Target: minimum optical phonon frequency of YScSi2O7 (C2) equal to 130 cm⁻¹ within 1 cm⁻¹, varying strain along [100] under uniaxial stress. Method PBEsol, code VASP 6.6.1. The setting can only take the values -1, 0, +1 and +2 %.

The initial calculation at 0 % gives 126 cm⁻¹. Too low. With a single point the direction is unknown, so a second run at +2 %: 118 cm⁻¹. The last two runs, joined by a straight line, reach the target at roughly -1.0 %. At -1 %, the nearest possible setting, the result is 130 cm⁻¹. This meets the target within the tolerance. Total: three runs.